Using VASP 6.6.1 with PBE, 10 crystals that contain manganese are screened one at a time for a density of 6.11 g/cm³, within 0.20 g/cm³. For guidance, the table gives the already known mean atomic mass of every candidate.

```
candidate            mean atomic mass (u)
MnFe2Co2Ni (P4/mmm)                  57.2
MnFeB8 (C2/m)                        19.7
MnFeNi2Ge2 (P-3m1)                   62.2
Mn2TeSe (P4/mmm)                     79.1
MgMn2O4 (Fddd)                       28.3
Mn7Co (Pmmm)                         55.4
MnS (I-4m2)                          43.5
Ba2TiMnO6 (P4/mmm)                   47.3
VMn3N (Pm-3m)                        46.0
MnCoAs (P-62m)                       62.9
```

Guided by earlier results for crystals that contain manganese, where a higher mean atomic mass mostly came with a higher density, the search picks candidates accordingly.

MnFe2Co2Ni was calculated first and gives 8.10 g/cm³. Too high. Moving to a lower mean atomic mass, the next candidate is MnS (43.5 u), which gives 3.51 g/cm³. A straight line through the last two results puts the target at a mean atomic mass of about 51.3 u. Of the remaining candidates, Ba2TiMnO6 comes nearest (47.3 u), and it gives 6.19 g/cm³. Since this crystal fits, the search stops after three runs.